My question here is simple: what biaxial strain in the (0001) plane brings the mean nearest-neighbour distance of WSe2 (P6_3/mmc) to 2.551 Å, give or take 0.001 Å? To find out, I ran PBE+D3(BJ) calculations in VASP. Only the following settings could be computed: -1.2, 0, +1.2 and +2.4 %.

I began with 0 %, which gives 2.536 Å. So far the value was too low. It is well established that stretching a crystal usually moves its atoms apart, so the next setting to try was +2.4 %, and it gave 2.551 Å. Since this is within the tolerance, there was no need for another run.